The target is a band gap of 3.171 eV for Rb4PdPtC4 (P-3m1). A deviation of up to 0.010 eV is acceptable. We change the biaxial strain in the (0001) plane and calculate with PBE0@PBE in GPAW 26.7.0. Keep in mind how the structures were prepared. They were relaxed earlier with PBEsol. Only the following settings can be chosen for a run: -3, -1.5, 0, +1.5 and +3 %.

Our starting point is 0 %. There the calculation gives 3.035 eV. The value falls short of the target. To learn which way to go, we need another point. At +3 % we obtain 2.900 eV. A straight line through the two latest points crosses the target at roughly -3.0 %. So we go to -3 %, the nearest setting. This gives 3.166 eV. This is within the tolerance. So the search stops here.